### Reaching a target electron affinity for MgZn2O3 (Imm2) by varying the thickness of a film with (010) faces

We look for the thickness of a film with (010) faces that brings the electron affinity of MgZn2O3 (Imm2) to 4.53 eV, with a tolerance of 0.03 eV. The calculations use PBE as implemented in GPAW 26.7.0. Runs can be carried out at 4.9, 9.8, 14.7 and 19.6 Å but not in between or beyond these settings.

At 4.9 Å, the starting point, the result is 4.00 eV. Next came 9.8 Å, which gave 4.38 eV. It was chosen because the first run, made at the outermost setting, had produced a value that was too low, leaving only the settings on one side.

Going the right way, but not yet far enough, we take the next run at 14.7 Å and obtain 4.53 eV. This is close enough to the target of 4.53 eV, within the tolerance, and the search ends after three runs.